Task: among 8 crystals of two elements, find one with a band gap of 5.7 eV to within 0.2 eV. Candidates are calculated one after another with LAK in VASP. Structures come from an earlier relaxation with PBE.

Known mean atomic mass values for the candidates:

| candidate | structure | mean atomic mass (u) |
|---|---|---|
| MnSe | rock salt | 67 |
| Sb3As5 | R3m | 92 |
| SiO2 | P4_12_12 | 20 |
| SiGe | wurtzite | 50 |
| Si7Ge3 | Cm | 41 |
| V3Pt | Pm-3n | 87 |
| WAs2 | I4/mmm | 111 |
| SiO2 | P6_3/mmc | 20 |

In earlier results for crystals of two elements, those with a higher mean atomic mass mostly showed a smaller band gap. So we lean on the mean atomic mass when choosing. Run 1 is V3Pt, and the band gap comes out as 0.0 eV. Too low, so we chose SiO2 (P4_12_12), with a lower mean atomic mass of 20 u. It gives 5.8 eV. That matches 5.7 eV within the tolerance, so this is our crystal.